### Finding the strain along [110] under uniaxial stress that gives PbTiO3 (P4mm) its desired density

Calculations with SevenNet-l3i5+D3(BJ), performed in SevenNet, are used to locate the strain along [110] under uniaxial stress at which PbTiO3 (P4mm) has a density of 7.79 g/cm³, within 0.01 g/cm³. Calculations are available only at the following settings: -0.75, 0, +0.75 and +1.5 %.

Starting at +0.75 % gives a value of 7.82 g/cm³.

This is too high, and a single run does not show which way to go, so a second run is made at 0 %. It gives 7.79 g/cm³. That is close enough to the target of 7.79 g/cm³, so the search stops after two runs.